This search looks for the strain along [11-20] under uniaxial stress that brings the band gap of YScIn2N4 (R-3m) to 1.803 eV, to within 0.020 eV, using PBEsol in VASP. Runs are available at -4.5, -3, -1.5 and 0 % and at no other settings.

At 0 %, the opening run comes out at 1.897 eV. The search began at the edge of the range, where the result turned out too high. That narrowed the options to settings on one side only, and the following run, with −1.5 %, gives 1.801 eV.

With that, the target of 1.803 eV is met within the tolerance, and two runs turned out to be enough. Between the runs, the value would hit exactly 1.803 eV at about −1.47 %.